### Searching crystals of space group C222 for a target formation energy

This page records a search among 8 crystals of space group C222 for a formation energy of -0.615 eV/atom, with a tolerance of 0.100 eV/atom. Each candidate is calculated in turn with SevenNet-0 in SevenNet.

Below, each candidate is listed with its known mean atomic mass.

| candidate | mean atomic mass (u) |
|---|---|
| Al8CuPtIr2 | 71.6 |
| TiSi2O6 | 22.2 |
| AuPtSn8 | 134.2 |
| Zr2HfTiO8 | 44.7 |
| HfTi3O8 | 37.5 |
| Ti3NbO8 | 30.4 |
| NiAuSn8 | 120.5 |
| TiC2O6 | 18.7 |

Previous results for crystals of space group C222 point to a trend: a higher mean atomic mass mostly comes with a higher formation energy. The search follows this trend.

1. We start with NiAuSn8, which gives -0.129 eV/atom.
2. Since the value is too high, a crystal with a lower mean atomic mass comes next. That is Al8CuPtIr2, at 71.6 u, and it yields -0.671 eV/atom.

This crystal is the one sought, which ends the search after two runs.